This search concerns KHF2 (I4/mcm) and its uniaxial stress. The target is -0.382 GPa, with a tolerance of 0.080 GPa. The setting to vary is the strain along [110] under uniaxial stress, and the runs use PBEsol in VASP 6.6.1. We can run calculations at the following settings only: -1.5, -0.75, +0.75 and +1.5 %.

A first calculation at +0.75 % yields 0.410 GPa.

At this point the value is too high. The relevant fact is that more stretching needs more tensile stress. This points to -0.75 % as the next setting. The run gives -0.418 GPa. This value is close enough to -0.382 GPa. The search ends after two runs.